The question is which of 15 films with (010) faces has an electron affinity of 1.27 eV, within 0.10 eV. The electron affinity is calculated with HSE06 in VASP, one candidate at a time. Values of the band gap, known from earlier calculations, are given for each candidate in the table below.

```
candidate	crystal structure	film	band gap (eV)
CaO2(010)	C2/c	8.9 Å	3.179
SrN6(010)	Fddd	5.7 Å	5.277
Li3AlGa2O6(010)	Cm	9.2 Å	3.566
Al3Ga3Sb2As3P(010)	Cm	6.1 Å	0.939
CdGeN2(010)	Pna2_1	13.7 Å	2.170
NbAlO4(010)	P2_12_12	4.9 Å	4.182
KTlO(010)	C2/m	7.2 Å	2.050
Cu2SiSeS2(010)	Imm2	16.5 Å	1.428
MgVO3(010)	Cmcm	20.3 Å	3.600
SrZnO2(010)	Pnma	8.3 Å	2.937
MgHgS2(010)	Cm	10.3 Å	2.663
SiGeN2O(010)	Cc	5.6 Å	3.507
GaHO2(010)	Pnma	7.4 Å	4.371
ZnInAgTe3(010)	Cm	8.9 Å	2.035
CdSiN2(010)	Pna2_1	16.7 Å	2.721
```

For films with (010) faces, earlier results link a larger band gap with a smaller electron affinity in most cases, which indicates where to look next.

1. The first candidate is SiGeN2O(010), with an electron affinity of 3.67 eV.
2. A value that is too high calls for a larger band gap, so SrN6(010), whose band gap is 5.277 eV, is calculated next, giving 1.31 eV.

With this result the crystal sought is found, and no further candidates are examined.